### A search over share of Ga replaced by B for the wanted volume per atom of GaAlAs2 (P3m1)

The goal is a volume per atom of 20.2 Å³ for GaAlAs2 (P3m1), within 0.3 Å³. We look for the share of Ga replaced by B that gives it. The runs use PBEsol in GPAW. There are runs at 0, 33.3, 66.7 and 100 %. Those are the only settings we can use.

The first run is at 33.3 %. It gives 21.2 Å³. The value is above the target. We do not yet know the direction, so the next run is at 66.7 %. That gives 19.5 Å³. So no available setting meets the target of 20.2 Å³. The neighbours 33.3 % and 66.7 % bracket it. Both results miss the tolerance. The nearer one is 66.7 %, giving 19.5 Å³. A linear estimate puts the target at about 53 %.